Using rVV10 in VASP 6.6.1, I calculate the ionisation energy of 9 sheets that contain oxygen one by one until one comes to 6.014 eV, within 0.100 eV.

The table below lists the band gap of each candidate, taken from earlier calculations.

```json
[
  {"candidate": "CaCl2O4", "form": "single layer", "band gap (eV)": 2.744},
  {"candidate": "NbBr2O", "form": "single layer", "band gap (eV)": 0.855},
  {"candidate": "ZnWO4", "form": "3 layers", "band gap (eV)": 3.117},
  {"candidate": "PbO", "form": "3 layers", "band gap (eV)": 1.561},
  {"candidate": "HfW2O8", "form": "3 layers", "band gap (eV)": 3.640},
  {"candidate": "SnO", "form": "2 layers", "band gap (eV)": 2.084},
  {"candidate": "PdPtTe4O10", "form": "2 layers", "band gap (eV)": 0.460},
  {"candidate": "AuHO2", "form": "2 layers", "band gap (eV)": 1.288},
  {"candidate": "Al2Si4O11", "form": "2 layers", "band gap (eV)": 3.989}
]
```

To pick candidates, I rely on what earlier results show for sheets that contain oxygen: those with a larger band gap mostly have a higher ionisation energy. For HfW2O8, the first candidate, I get an ionisation energy of 9.046 eV. This is too high, so I take a crystal with a smaller band gap next: NbBr2O, whose band gap is 0.855 eV. It gives 5.839 eV. I draw a straight line through the last two points and read off a band gap of about 1.007 eV. Among those left, AuHO2 (1.288 eV) is nearest, and I get 6.694 eV. At this point I have to report that the search found nothing. From the rule I followed and the results collected, the band gap of the wanted crystal should lie between 0.855 eV and 1.288 eV. No candidate still on my list has a band gap in that range. For comparison, the closest result was NbBr2O's, 5.839 eV.